Selecting from crystals of space group Pm-3m on the basis of maximum atomic spin moment

The aim is to identify, from 11 crystals of space group Pm-3m, a crystal whose maximum atomic spin moment equals 1.242 μB with a tolerance of 0.070 μB. Candidates are calculated one after another with PW91 in FLEUR MaX-R8.1. All structures had been optimised with PBEsol before the present calculations.

The candidates are listed below together with their density of states near the Fermi level, as obtained in earlier calculations.

| candidate | DOS within 0.2 eV of the Fermi level (states/eV per atom) |
|---|---|
| Mn3GaC | 0.7 |
| ZnCo3C | 1.0 |
| CdNi3O4 | 0.4 |
| ZnFe3C | 0.7 |
| Cr3GaP | 0.8 |
| Mn3GaN | 0.7 |
| Mn3ZnN | 0.8 |
| Fe4N | 1.2 |
| CdCo3O4 | 1.6 |
| Co4N | 1.3 |
| Mn3ZnC | 1.0 |

Earlier results for crystals of space group Pm-3m indicate that those with a higher density of states near the Fermi level mostly also have a larger maximum atomic spin moment, and this trend guides the choice of candidates. The search starts with Co4N, yielding 1.890 μB. The result is above the target, so Mn3ZnC, with a lower density of states near the Fermi level of 1.0 states/eV per atom, is calculated next and gives 1.831 μB. As this exceeds the target, a crystal with a lower density of states near the Fermi level is chosen next: Mn3GaC, with 0.7 states/eV per atom, which gives 1.269 μB. Agreement with 1.242 μB is achieved within the tolerance, identifying this crystal as the one sought.